Screening of crystals of three elements for a chosen mean nearest-neighbour distance

Calculations with r2SCAN+D3(BJ) (VASP) were run on one candidate after the other to find which of 11 crystals of three elements has a mean nearest-neighbour distance of 2.41 Å, with a tolerance of 0.03 Å. Each candidate's mean atomic mass, known before the search, is shown below.

| candidate | structure | mean atomic mass (u) |
|---|---|---|
| VSn3Se8 | P-3m1 | 87 |
| Sb2Te2Se3 | C2/m | 105 |
| Al3InN4 | P-43m | 31 |
| GaAgO2 | R-3m | 52 |
| NbMo3S8 | Pmm2 | 53 |
| AlB2N3 | P-4m2 | 15 |
| GaInSe2 | P-3m1 | 86 |
| SrPbH4 | P4/nmm | 50 |
| MoPI | P6_3mc | 85 |
| NbWS4 | Cm | 67 |
| CdSn3O4 | Pmm2 | 67 |

For crystals of three elements, earlier results indicate that the mean nearest-neighbour distance is mostly larger where the mean atomic mass is higher. This relation was used to choose candidates.

To begin, GaInSe2 is taken, giving a mean nearest-neighbour distance of 2.56 Å.

The value lies above the target. The search therefore moves to NbWS4, whose mean atomic mass of 67 u is lower, and obtains 2.42 Å.

The search thus ends with this crystal, which meets the target within the tolerance.